# Tuning the Fermi velocity of AlSb (R-3m) by pressure

For AlSb (R-3m) I look for the pressure that brings the Fermi velocity to 13.567 ×10⁵ m/s within 0.070 ×10⁵ m/s. The runs are PBEsol calculations done in Elk 10.4.9. Before these calculations I relaxed the crystal structures with a different method, r2SCAN. Calculations can be done at 0, 2, 4 and 8 GPa and at no other settings.

At 0 GPa the result is 13.173 ×10⁵ m/s. I began at an extreme setting, and the value came out too low. That leaves the settings on a single side, and of these I take 4 GPa next. The result is 13.927 ×10⁵ m/s.

Drawing a straight line through the two latest results, I expect the target at roughly 2.1 GPa. The nearest setting I can use is 2 GPa. It gives 13.560 ×10⁵ m/s. This result lies close enough to 13.567 ×10⁵ m/s, and the search ends after three runs.

The following table collects the runs I have described, kept in the order I ran them.

```
pressure (GPa)  mean Fermi velocity (×10⁵ m/s)
0                                       13.173
4                                       13.927
2                                       13.560
```